Finding the biaxial strain in the (001) plane for a target minimum direct gap in K4Ag2BiAs (Amm2)

The question is at which biaxial strain in the (001) plane the minimum direct gap of K4Ag2BiAs (Amm2) reaches 1.22 eV, within 0.01 eV. Calculations with TPSS in VASP 6.6.1 answer it. The crystal structures had been relaxed beforehand with a different method, PBEsol. The only settings that can be computed are -1.5, 0, +1.5 and +3 %.

The search starts at -1.5 %. The result is 1.36 eV. With the starting setting at the edge of what is available and its result above the target, the search can only proceed in one direction. It moves to 0 %, where the calculation returns 1.33 eV.

The last step helped but did not go far enough. The next run, at +3 %, goes further. It gives 1.22 eV. This value is close enough to 1.22 eV. The search ends after three runs.